Finding a crystal with a wanted shear modulus among crystals that contain germanium

Which of 11 crystals that contain germanium has a shear modulus of 39.3 GPa, within 3.0 GPa? We calculate the shear modulus for one candidate at a time with SevenNet-0+D3(BJ) in SevenNet 0.13.0. We already know the volumes per atom from earlier calculations. They are:

```
candidate         structure  volume per atom (Å³)
Li2HgGeO4            C222_1                 12.78
Ti2SiGeO8              Imm2                  9.59
Sr2CaGa3Ge3H3            R3                 18.06
ZrGeO4                 Cmmm                 11.32
Mg2SiGeO6                R3                  9.37
TiPdGe         half-Heusler                 17.00
Hf4SiGeSn2O16          Pmmm                 11.51
SiGe3N4O2                P1                 13.32
GePbO4               Pmn2_1                 11.93
Si3Ge3As2P4              Cm                 21.03
ZnCdSiGeO6               R3                 10.35
```

A guide for crystals that contain germanium: when the volume per atom is larger, the shear modulus is mostly lower. Earlier results show this. Starting with Li2HgGeO4, we obtain 21.8 GPa. This lies below the target. We move to a smaller volume per atom and pick ZrGeO4 (11.32 Å³). It gives 98.0 GPa. The last two results, joined by a straight line, point to a volume per atom of about 12.44 Å³. Nearest among the remaining crystals is GePbO4, with 11.93 Å³. Its result is 61.5 GPa. No crystal was found. Judging by the results and the search rule, the wanted volume per atom lies between 11.93 Å³ and 12.78 Å³. Every untried candidate falls outside this window. The nearest value came from Li2HgGeO4, with 21.8 GPa.